### Log: mean nearest-neighbour distance of Al10CoMo (R-3) as a function of biaxial strain in the (0001) plane

Question for this entry: at which biaxial strain in the (0001) plane does the mean nearest-neighbour distance of Al10CoMo (R-3) come to 2.6620 Å (within 0.0006 Å)? I answer it with PBEsol runs in GPAW 26.7.0. My runs have to be done at one of 0, +0.8, +1.6 and +2.4 %.

At 0 % the result is 2.6637 Å.
My starting point was already at the end of the range, and the result there was too high. That leaves only one direction to go, so the next run was +1.6 %, which gave 2.6573 Å.
By a straight line through the last two results, the target lies at about +0.43 %. I ran the nearest setting, +0.8 %, and got 2.6605 Å.
End of search, no setting found. The results for the neighbouring settings 0 % and +0.8 % bracket 2.6620 Å, yet both miss the tolerance. Best is +0.8 %, giving 2.6605 Å. By linear interpolation the target would sit near +0.42 %.

I list every run so far below, in the order in which it was made.

| strain (%) | mean nearest-neighbour distance (Å) |
|---|---|
| 0 | 2.6637 |
| 1.6 | 2.6573 |
| 0.8 | 2.6605 |